### Which strain along [100] under uniaxial stress sets the mean nearest-neighbour distance of ZrTa3C4 (C2/m) to a given value

Calculations with PET-OMAD-S in UPET were used to find the strain along [100] under uniaxial stress at which the mean nearest-neighbour distance of ZrTa3C4 (C2/m) is 2.2167 Å, within 0.0004 Å. There are no runs outside -1.6, -0.8, 0, +0.8 and +1.6 %, so intermediate settings cannot be checked.

Starting at 0 % gives 2.2212 Å. Current result: too high. Stretching a crystal usually moves its atoms apart, so the correction points one way, and -1.6 % is the next run. It gives 2.2168 Å. That is close enough to 2.2167 Å to be within the tolerance, so no further runs are needed.